Determination of the pressure at which HfSnS4 (P-3m1) attains a specified band gap

Calculations with PBE+D3(BJ) in VASP are carried out at several values of the pressure until the band gap of HfSnS4 (P-3m1) lies within 0.01 eV of 0.77 eV. Results can be obtained at 0, 0.5, 1 and 2 GPa and at no other setting.

A first run at 0.5 GPa gives 0.84 eV. Since the result is too high and its trend with the setting is not yet known, a further run follows at 0 GPa, with 0.91 eV. Drawing a straight line through the two latest results gives roughly 1.00 GPa. The run is made at 1 GPa, the nearest available, and returns 0.77 eV. This falls within the tolerance of the target, so the search ends.

The following table gives every run, in the sequence in which it was performed.

```
pressure (GPa)  band gap (eV)
0.5                      0.84
0                        0.91
1                        0.77
```